Search over pressure for CsCaF3 (cubic perovskite): the lattice parameter a should come to 4.429 Å within 0.008 Å. Calculations: PET-OMat-S, UPET. Runs are limited to 0, 2, 4 and 6 GPa.

The first run, at 4 GPa, gives 4.474 Å.

The last result is too high, and pressure usually shortens the lattice parameters. The next run therefore uses 6 GPa and gives 4.431 Å.

This meets the target within the tolerance, and no further runs are needed.